Identifying one of the films with (11-20) faces with a specified electron affinity

Among 14 films with (11-20) faces, a crystal with an electron affinity of 3.12 eV is sought, within a tolerance of 0.04 eV. Each candidate is calculated in turn, with HSE06@PBE in GPAW. The geometries were not relaxed in these calculations but taken from an earlier relaxation with r2SCAN.

The band gap of each candidate is known from earlier calculations and is listed below.

| candidate | crystal structure | film | band gap (eV) |
|---|---|---|---|
| ZnHgSeS(11-20) | P3m1 | 8.1 Å | 2.28 |
| InAlN2(11-20) | R3m | 8.3 Å | 1.83 |
| MgCdTe2(11-20) | P3m1 | 9.2 Å | 2.75 |
| MgCdSe2(11-20) | R3m | 10.8 Å | 2.67 |
| MgCdS2(11-20) | R3m | 8.1 Å | 3.36 |
| ZnS(11-20) | wurtzite | 5.8 Å | 3.92 |
| RbAsF6(11-20) | R-3 | 11.4 Å | 8.08 |
| AlGa2As3(11-20) | P3m1 | 8.0 Å | 1.72 |
| LuYO3(11-20) | P3m1 | 5.5 Å | 3.73 |
| Ge2SnTe2Se(11-20) | P3m1 | 6.3 Å | 1.15 |
| Zn2CdSeS2(11-20) | P3m1 | 7.9 Å | 2.83 |
| AgHF2(11-20) | R-3m | 9.2 Å | 3.84 |
| In3AsP2(11-20) | P3m1 | 4.2 Å | 2.34 |
| GaAlP2(11-20) | P3m1 | 3.8 Å | 2.89 |

The choice is guided by a trend seen in earlier results for films with (11-20) faces: where the band gap is larger, the electron affinity is mostly smaller.

1. Starting with InAlN2(11-20), the result was 4.07 eV.
2. The result exceeds the target. The next candidate is therefore ZnS(11-20), whose band gap is larger at 3.92 eV. Its result was 3.12 eV.

This identifies the crystal in question, and no further candidates were examined.